We seek the biaxial strain in the (001) plane at which CoF2 (P4_2/mnm) has a mean nearest-neighbour distance of 1.993 Å, within 0.003 Å. The answer comes from PBE calculations in GPAW. We can compute results at -3.6, -2.4, -1.2 and 0 %, and at no other setting.

The search begins at -3.6 %, with a result of 1.974 Å. The value so far is too low. It is known that stretching a crystal usually moves its atoms apart. The next run therefore used -2.4 % and gave 1.993 Å. This is close enough to the target of 1.993 Å. The search stops here.